### Matching a desired formation energy within a set of crystals of space group C2/m

The task is to find, among 12 crystals of space group C2/m, a crystal whose formation energy is −0.202 eV/atom, allowing a deviation of 0.050 eV/atom. We calculate the candidates one after another with PBE in SIESTA. The following table lists the known mean atomic mass of each crystal.

| candidate | mean atomic mass (u) |
|---|---|
| Hg2P3 | 99 |
| Ge6SeS5 | 56 |
| Pb6SeS5 | 124 |
| Zr4CN3 | 52 |
| Sn6SeS5 | 79 |
| Na6LiAuS4 | 39 |
| In3Sn2 | 116 |
| TaNbGa6 | 87 |
| ScInN2 | 47 |
| TaWSi2Ge2 | 94 |
| Sr2InSbN4 | 58 |
| Sc2Al2InN5 | 33 |

To choose among the candidates, we can draw on earlier results for crystals of space group C2/m. In these, crystals with a higher mean atomic mass mostly have a higher formation energy.

1. Our starting candidate is Zr4CN3, whose formation energy is found to be −1.753 eV/atom.
2. We are below the target, so we look for a higher mean atomic mass. The choice falls on In3Sn2, with 116 u, which gives 0.035 eV/atom.
3. A linear estimate from the last two results suggests a mean atomic mass of roughly 108 u. Among those left, Hg2P3 is the nearest, at 99 u. Its result is 0.045 eV/atom.
4. Against our expectation, Hg2P3 takes us further from the target. Evidently the mean atomic mass does not determine the result on its own. Since the value is too high, the next candidate should have a lower mean atomic mass. We take TaNbGa6 (87 u) and find −0.218 eV/atom.

This is the crystal we were looking for, and the search ends here after four runs.